Among 12 crystals that contain chlorine, the one with a density of 4.007 g/cm³, within 0.090 g/cm³, is sought. The density is calculated for one candidate at a time with PBE in GPAW 26.7.0. Known values of the mean atomic mass are collected for every candidate in the table below.

| candidate | structure | mean atomic mass (u) |
|---|---|---|
| BaCl2 | P-62m | 69 |
| Cs2Cu2I3Cl3 | Cm | 88 |
| BaCSNCl | P2_1/m | 46 |
| CsSr2AsCl2 | P-6m2 | 76 |
| Na4Cl3F | Pm-3m | 27 |
| Cd2BiCl | R3m | 117 |
| CsRbCl2O6 | R3m | 39 |
| CsRbSnBrCl5 | Imm2 | 66 |
| K2Au2I3Cl3 | Fmm2 | 96 |
| LiAg3Cl4 | P-43m | 59 |
| CsBaBr2Cl | P4/mmm | 93 |
| Cu2ICl | R-3m | 72 |

Candidates were chosen with reference to earlier results for crystals that contain chlorine, which show that a higher mean atomic mass mostly goes with a higher density.

A first calculation is performed for CsSr2AsCl2 and yields a density of 3.560 g/cm³.

A crystal with a higher mean atomic mass is required because the result lies below the target. Cs2Cu2I3Cl3, with a mean atomic mass of 88 u, is calculated next and gives 4.035 g/cm³.

As this value lies within the tolerance of the target, the search among the crystals was concluded with this candidate.